The task is to find, among 14 crystals of space group R3m, a crystal whose minimum direct gap is 1.336 eV within 0.100 eV. Each candidate is calculated in turn with r2SCAN, using the unnamed plane-wave code. Previous calculations supply the volume per atom for all candidates. They are collected in the following table.

| candidate | volume per atom (Å³) |
|---|---|
| HfGe2N4 | 11.21 |
| HfPbO3 | 14.40 |
| Cd5Se4S | 28.13 |
| ScAgS2 | 20.85 |
| ZnBiAsSe | 29.67 |
| AlGa2In2P5 | 22.46 |
| HgPbTe2 | 41.36 |
| Zn5Te3S2 | 24.87 |
| Zn3Hg2SeS4 | 22.66 |
| YSc2InN4 | 12.49 |
| B5SbAs3P | 14.15 |
| Ti2AlNi2P | 14.43 |
| ScZnAlO4 | 10.78 |
| MgGaInO4 | 11.61 |

For crystals of space group R3m, earlier results link volume per atom and minimum direct gap: where the volume per atom is larger, the minimum direct gap is mostly smaller. This trend guides the choice.

For the first candidate, ScAgS2, the result is 2.278 eV.

Above the target: the next choice is ZnBiAsSe, with a larger volume per atom of 29.67 Å³, giving 0.562 eV.

Linear estimate for the volume per atom: about 25.69 Å³. The nearest remaining candidate, Zn5Te3S2 at 24.87 Å³, gives 0.789 eV.

The value falls short of the target. A crystal with a smaller volume per atom is next, AlGa2In2P5 with 22.46 Å³, and it gives 1.314 eV.

The match is within the tolerance, so the search over crystals is complete.